Finding a crystal with a chosen band gap among crystals that contain cadmium

This section records a search among 8 crystals that contain cadmium for one with a band gap of 2.078 eV, with a tolerance of 0.090 eV. Candidates are calculated one after another with PBEsol+D3 using GPAW. Before these calculations, the crystal structures were relaxed with r2SCAN+D3(BJ). The table below gives the known mean atomic mass of each candidate.

```json
[
  {"candidate": "CdPbTe2", "structure": "R3m", "mean atomic mass (u)": 143.7},
  {"candidate": "CdSnTeSe", "structure": "P-6m2", "mean atomic mass (u)": 109.4},
  {"candidate": "Cd3Br4Cl2", "structure": "P-1", "mean atomic mass (u)": 80.9},
  {"candidate": "K2CdBr2F2", "structure": "P4/mmm", "mean atomic mass (u)": 55.5},
  {"candidate": "Cd2I3Cl", "structure": "R-3m", "mean atomic mass (u)": 106.8},
  {"candidate": "K2CdI2F2", "structure": "P4/mmm", "mean atomic mass (u)": 68.9},
  {"candidate": "ZnCdH4O4", "structure": "P2/m", "mean atomic mass (u)": 24.6},
  {"candidate": "K2CdCl2F2", "structure": "P4/mmm", "mean atomic mass (u)": 42.8}
]
```

In earlier results for crystals that contain cadmium, a smaller band gap was mostly found where the mean atomic mass was higher. This relation, limited to crystals that contain cadmium, is used to select candidates.

For K2CdI2F2, the first candidate, the band gap comes out at 2.441 eV.

Too high, so the search moves to a higher mean atomic mass. Cd3Br4Cl2, at 80.9 u, yields 2.745 eV.

The result for Cd3Br4Cl2 moved away from the target, against the rule of thumb, so mean atomic mass is not all that counts. The search continues. Since the result exceeds the target, Cd2I3Cl is chosen next for its higher mean atomic mass of 106.8 u. Its value is 2.095 eV.

Being within the tolerance, this crystal satisfies the search, and no further candidates are examined.